# Search among crystals of space group C222 for a target longitudinal speed of sound

The question addressed was which of 9 crystals of space group C222 would have a longitudinal speed of sound of 4.6 km/s with a tolerance of 0.1 km/s. Calculations with PBEsol in the unnamed plane-wave code were performed on one candidate at a time. Earlier calculations had already provided the volume per atom for each candidate, as shown below.

```
candidate    volume per atom (Å³)
W2MoSi6                     13.28
TaNb2Ge6                    15.85
TaW2Ge6                     15.22
WMo2Si6                     13.25
GaInSb2                     24.82
AlGa3In2As6                 24.42
NbMo2Si6                    13.59
NbV2Si6                     13.15
Ti2VGe6                     15.03
```

Among crystals of space group C222, a larger volume per atom had been found mostly to go with a lower longitudinal speed of sound in earlier results. The search made use of this trend.

The search began with W2MoSi6, which gave a longitudinal speed of sound of 7.1 km/s. Being too high, the result led to the choice of TaNb2Ge6, a crystal with a larger volume per atom of 15.85 Å³, which yielded 5.8 km/s. As the value exceeded the target, the next candidate was AlGa3In2As6, whose volume per atom was larger at 24.42 Å³. The result was 4.6 km/s. This result identified the crystal that had been sought, after three runs.